We are given 17 crystals that contain lead and wish to find one whose minimum direct gap lies within 0.100 eV of 2.444 eV. The minimum direct gap is computed for a single candidate at a time, with SCAN in GPAW 26.7.0. Before these calculations were made, each structure was relaxed using PBE. We start from the following table, which gives the known mean atomic mass of each candidate.

| candidate | mean atomic mass (u) |
|---|---|
| HgPbSeS (R3m) | 130 |
| Cs2RbPb3I9 (P-3m1) | 141 |
| SnPb2SeS2 (Cm) | 113 |
| HgPbTe2 (P3m1) | 166 |
| Mg2PbSe3 (P-3m1) | 82 |
| SnPbO3 (Amm2) | 75 |
| CsPbBr3 (cubic perovskite) | 116 |
| Cd3PbTe2Se2 (Pm) | 120 |
| SrZrTiPbO6 (Pmm2) | 53 |
| Pb2SeS (R3m) | 131 |
| CdPbTeSe (P3m1) | 132 |
| PbTiO3 (P4mm) | 61 |
| LiLaHf3PbO9 (P3m1) | 69 |
| MgPbSeS (R3m) | 86 |
| Pb2SeS (P4/mmm) | 131 |
| PbZrO3 (cubic perovskite) | 69 |
| CdPbTe2 (P3m1) | 144 |

Among crystals that contain lead, a higher mean atomic mass has mostly gone with a smaller minimum direct gap in earlier results, and this guides which candidate to try.

The search opens with Pb2SeS (P4/mmm), which gives 0.551 eV. The result is below the target. The next candidate should have a lower mean atomic mass, and LiLaHf3PbO9, at 69 u, gives 4.208 eV. A straight line through the last two results puts the target at a mean atomic mass of about 99 u. Of the candidates left, MgPbSeS (86 u) comes nearest, and it gives 1.549 eV. From a linear estimate, a mean atomic mass of about 80 u should hit the target. Of the remaining crystals, Mg2PbSe3 is closest at 82 u, and its result is 1.734 eV. To bring the value up, we move to SnPbO3, whose mean atomic mass of 75 u is lower. Its result is 2.441 eV. This crystal is therefore the one we wanted, found after five runs.